We calculate the effective hole mass of 16 crystals that contain antimony with GLLB-SC in GPAW, one candidate at a time, until one comes within 0.070 mₑ of 1.650 mₑ. The structures used here were relaxed beforehand with PBEsol.

For reference, the candidates and their band gaps from earlier calculations are:

```json
[
  {"candidate": "Ca4Sb2O (I4/mmm)", "band gap (eV)": 2.094},
  {"candidate": "Ga8SbAs6P (Pmm2)", "band gap (eV)": 0.850},
  {"candidate": "Zn3Sb2S2Cl8 (C2/m)", "band gap (eV)": 4.445},
  {"candidate": "Mg3SbP (P3m1)", "band gap (eV)": 1.800},
  {"candidate": "Al2GaSb3 (I-4m2)", "band gap (eV)": 1.294},
  {"candidate": "Al2InSb3 (Imm2)", "band gap (eV)": 1.683},
  {"candidate": "Sr6BiSbN2 (Fm-3m)", "band gap (eV)": 1.539},
  {"candidate": "Al3GaSb3As (Cm)", "band gap (eV)": 1.051},
  {"candidate": "CaSb2O6 (P-31m)", "band gap (eV)": 5.592},
  {"candidate": "CaMg2Sb2 (P-3m1)", "band gap (eV)": 1.724},
  {"candidate": "Ca6SbPN2 (P4/mmm)", "band gap (eV)": 1.946},
  {"candidate": "Al2SbAs (Pmn2_1)", "band gap (eV)": 1.558},
  {"candidate": "Li3Sb (Fm-3m)", "band gap (eV)": 1.658},
  {"candidate": "BiSbS3 (C2)", "band gap (eV)": 1.685},
  {"candidate": "Na3Sb (P6_3/mmc)", "band gap (eV)": 1.937},
  {"candidate": "SbO2 (C2/c)", "band gap (eV)": 3.583}
]
```

In earlier results for crystals that contain antimony, the effective hole mass was mostly larger where the band gap was larger. We use that to pick the next candidate. To begin, we calculate Zn3Sb2S2Cl8 and obtain 1.817 mₑ. We need to come down, so we try SbO2, whose band gap of 3.583 eV is smaller. The calculation gives 1.673 mₑ. The result lies within the tolerance, which makes this crystal the answer.